Here the task was to find, among 9 crystals of space group R-3m, a crystal with a volume per atom of 15.8 Å³ (tolerance 0.5 Å³). We worked through them one by one with PBEsol calculations in VASP.

For every candidate the mean atomic mass was on hand from the start, listed in the table below.

```
candidate  mean atomic mass (u)
Tl4AsF                   151.91
ZrTaC2                    74.05
LiBiSe2                   93.47
AgMo                     101.91
MgPbN2                    64.88
NaAg7O4                   70.17
Na3Li2F5                  17.78
ZrTiN2                    41.78
Ta6NbC7                   90.19
```

The choice was guided by earlier results for crystals of space group R-3m, where those with a higher mean atomic mass mostly also had a larger volume per atom.

The first candidate was ZrTaC2, and its volume per atom came out as 11.8 Å³. It was too low, so we went for a crystal with a higher mean atomic mass. That was AgMo, at 101.91 u, and it came out at 15.8 Å³. That result met the target, and we were done after two runs.